# Adjustment of biaxial strain in the (100) plane to set the density of SrAl4 (I4/mmm)

At which biaxial strain in the (100) plane does the density of SrAl4 (I4/mmm) come to 2.90 g/cm³, within 0.01 g/cm³? Runs with PET-MAD-S 1.6 in UPET were made to find out. The set of settings was fixed in advance at -0.8, 0, +0.8 and +1.6 %, so runs could be made at these values only.

The run at 0 % came first and gave 2.93 g/cm³.

So far the value had been too high. It is known that stretching a crystal usually lowers its density. On that basis +1.6 % was chosen next, and it gave 2.87 g/cm³.

A linear estimate from the last two runs put the target at about +0.80 %. The run was made at +0.8 %, the nearest available, and gave 2.90 g/cm³.

This was within the tolerance, and the search ended after three runs.